# Dependence of the volume per atom of Ti2NbAl9 (C2/m) on biaxial strain in the (001) plane

The question was at which biaxial strain in the (001) plane the volume per atom of Ti2NbAl9 (C2/m) comes to 15.62 Å³, within 0.03 Å³. We answered it with PBEsol calculations in VASP. The calculations are limited to 0, +1, +2 and +3 %.

The initial run at +1 % resulted in 15.82 Å³. So far the result is too high. It is known that stretching a crystal usually gives it more volume. The search therefore moves to 0 %. There the value is 15.60 Å³. This meets the tolerance. In total, the search required two runs. Between the runs, the value of 15.62 Å³ would be reached at roughly +0.09 %.